Here is our question. Which of 12 crystals of space group I-4m2 has a mean nearest-neighbour distance of 2.702 Å, within 0.030 Å? We calculate the mean nearest-neighbour distance for one candidate at a time, using rev-vdW-DF2 in CP2K 2026.2. Here are the candidates with their mean atomic mass. These values are known in advance.

```json
[
  {"candidate": "GaIn2Bi2P", "mean atomic mass (u)": 125},
  {"candidate": "CdHg4Te5", "mean atomic mass (u)": 155},
  {"candidate": "Al2GaAs3", "mean atomic mass (u)": 58},
  {"candidate": "Ga2InP3", "mean atomic mass (u)": 58},
  {"candidate": "Al3AsP2", "mean atomic mass (u)": 36},
  {"candidate": "Si3Ge5Sn2", "mean atomic mass (u)": 68},
  {"candidate": "SiGe2", "mean atomic mass (u)": 58},
  {"candidate": "ZrHfO4", "mean atomic mass (u)": 56},
  {"candidate": "TiGeO4", "mean atomic mass (u)": 31},
  {"candidate": "CsNaPdI2Br4", "mean atomic mass (u)": 93},
  {"candidate": "Sc2GeTe4", "mean atomic mass (u)": 96},
  {"candidate": "AlIn2Bi2P", "mean atomic mass (u)": 118}
]
```

Earlier work on crystals of space group I-4m2 gives us a hint. If the mean atomic mass is higher, the mean nearest-neighbour distance is mostly larger as well. We follow this hint when choosing.

We start with ZrHfO4. The calculation gives 2.067 Å. The result is below what we want. We turn to GaIn2Bi2P, which has a higher mean atomic mass of 125 u. Its calculation gives 2.717 Å. This crystal fits. The search is over.